Matching a target effective hole mass within a set of crystals of three elements

To find a crystal with an effective hole mass of 0.30 mₑ (tolerance 0.02 mₑ) among 11 crystals of three elements, we calculated candidates individually with PBEsol in VASP. The band gap of each candidate, known from earlier calculations, is listed in the following table.

| candidate | band gap (eV) |
|---|---|
| LiInTe (Pnma) | 0.5 |
| ZrSn3C4 (P-43m) | 1.7 |
| Na3LiS4 (P-6m2) | 1.1 |
| BeSnO2 (I-42d) | 0.6 |
| InSiP (R3m) | 0.8 |
| Mg5TeSe4 (I4/m) | 1.4 |
| ScIn2N3 (Immm) | 0.8 |
| B5Sb4As (R3m) | 0.6 |
| Ga3InP4 (R3m) | 1.0 |
| LiSbSe2 (P3m1) | 0.4 |
| Lu3InN4 (I4/mmm) | 0.6 |

In earlier results for crystals of three elements, those with a larger band gap were mostly found to have a larger effective hole mass, and the candidates were selected accordingly. The first candidate, ScIn2N3, gives an effective hole mass of 0.43 mₑ. With the value above the target, we turned to BeSnO2, whose band gap is smaller at 0.6 eV, giving 0.59 mₑ. The result for BeSnO2 moved away from the target, contrary to the rule of thumb, so the band gap is evidently not the only factor. The search continues. Next, LiSbSe2 was chosen for its smaller band gap of 0.4 eV, since the previous value was too high. It yields 0.07 mₑ. From the last two results, a straight line meets the target at a band gap of roughly 0.5 eV. Among those left, LiInTe is nearest with 0.5 eV, and its result is 0.31 mₑ. Since its value matches the target of 0.30 mₑ within the tolerance, this crystal is the one that was looked for.